## Search over the biaxial strain in the (001) plane for a target density of Si2Ge3Sn5 (Cm)

The question addressed here was at which biaxial strain in the (001) plane the density of Si2Ge3Sn5 (Cm) would equal 4.99 g/cm³ to within 0.01 g/cm³. It was answered with PBE calculations in VASP. The grid of settings comprised -0.5, 0, +0.5 and +1 % only.

The first run, at +0.5 %, gave 4.92 g/cm³. The result was too low. It is known that stretching a crystal usually lowers its density. The search therefore moved to 0 %, and this run gave 4.96 g/cm³.

A straight line through the last two runs reached the target at about -0.38 %. The nearest available setting was -0.5 %, which gave 4.99 g/cm³. This was within the tolerance, and the search ended.